Finding the biaxial strain in the (0001) plane that gives ScZnInO4 (R3m) a chosen mean nearest-neighbour distance

Our task is to find the biaxial strain in the (0001) plane for which the mean nearest-neighbour distance of ScZnInO4 (R3m) comes to 2.019 Å, allowing a deviation of 0.001 Å. The calculations are done with PET-OMAD-S in UPET. Runs were not possible at arbitrary settings. We could use -2, -1, 0, +1 and +2 % and no others.

To start, we try 0 %, which gives 2.026 Å.

The result so far is too high. Since stretching a crystal usually moves its atoms apart, the next setting should lie on the side that corrects this, so we ran -1 %, which gave 2.019 Å. This result meets the target within the tolerance, so we stopped the search at this point.